Looking through crystals of space group P-3m1 that contain hydrogen for the right density of states near the Fermi level

Among 8 crystals of space group P-3m1 that contain hydrogen, we looked for a crystal whose density of states near the Fermi level came to 1.68 states/eV per atom, to within 0.06 states/eV per atom, running PBEsol in VASP for one candidate at a time. Earlier calculations had already given us the mean nearest-neighbour distance of all the candidates. They are listed here.

| candidate | mean nearest-neighbour distance (Å) |
|---|---|
| KErH2 | 2.542 |
| CaGa2H2 | 1.848 |
| KPrH2 | 2.542 |
| BaGa2H2 | 1.879 |
| SrIn2H2 | 2.065 |
| SrAl2H2 | 1.909 |
| Ga2PbH2 | 1.869 |
| SrGa2H2 | 1.864 |

For crystals of space group P-3m1 that contain hydrogen, earlier results suggested that when the mean nearest-neighbour distance was larger, the density of states near the Fermi level was mostly higher too. That steered the choice.

The first candidate was Ga2PbH2, and its density of states near the Fermi level came out as 0.13 states/eV per atom. It was too low, so we went for a crystal with a larger mean nearest-neighbour distance. That was KErH2, at 2.542 Å, and it came out at 1.67 states/eV per atom. That result met the target, and we were done after two runs.